### Finding the biaxial strain in the (001) plane that gives BN (zinc blende) the wanted maximum zone-centre phonon frequency without LO shift

At which biaxial strain in the (001) plane does the maximum zone-centre phonon frequency without LO shift of BN (zinc blende) reach 1131 cm⁻¹, within 6 cm⁻¹? I ran PBE+D3(BJ) calculations in VASP to find out. The runs are limited to the following settings: -4.5, -3, -1.5 and 0 %.

At 0 % the result is 1047 cm⁻¹.

First run: an extreme setting, and the value is too low. There is nothing further out in that direction, so the search moves the other way. -3 % gives 1113 cm⁻¹.

Drawing a straight line through the last two results puts the target near -3.8 %. I ran the nearest setting, -4.5 %, and got 1144 cm⁻¹.

No setting hits the target. -4.5 % and -3 % are neighbours and their results bracket 1131 cm⁻¹, yet both fall outside the tolerance. Best of the two is -4.5 % at 1144 cm⁻¹. Interpolating linearly, the target would be reached near -3.9 %.